# The band gap of crystals of three elements and how to select by it

Using HSE06 calculations in VASP 6.6.1, one crystal at a time, we look among 12 crystals of three elements for a band gap of 6.840 eV, within 0.200 eV. Before these calculations, the structures were relaxed with LDA, a different method. The table below gives the mean atomic mass of each candidate, which is known in advance.

```
candidate,mean atomic mass (u)
ScAlO3 (R3c),24
Si5GeN8 (Pm),23
LiZnAs (half-Heusler),49
Sc2CdS4 (I-4),47
LiBTe2 (P3m1),68
K5SeCl3 (P-62m),42
Mg3Zn5S8 (Pm),41
Zn5CdO6 (P3m1),45
BiSeI (Pnma),138
Tl2TeCl6 (Fm-3m),83
IrSbS (Pmn2_1),115
Li8SiO6 (P6_3cm),12
```

Earlier results for crystals of three elements show that mean atomic mass and band gap mostly move in opposite directions, so that a higher mean atomic mass tends to go with a smaller value of band gap. We use this to guide the choice among the candidates.

First we calculate BiSeI and obtain a band gap of 2.124 eV. That falls short, so we pick a candidate with a lower mean atomic mass, namely LiZnAs (49 u), which yields 1.632 eV. With LiZnAs the value moved the wrong way, which shows that the mean atomic mass is not the only thing that matters. We carry on. Since the result is too low, we choose Li8SiO6, whose mean atomic mass of 12 u is lower. The calculation gives 6.728 eV. With this result the search ends, since the crystal matches the target of 6.840 eV.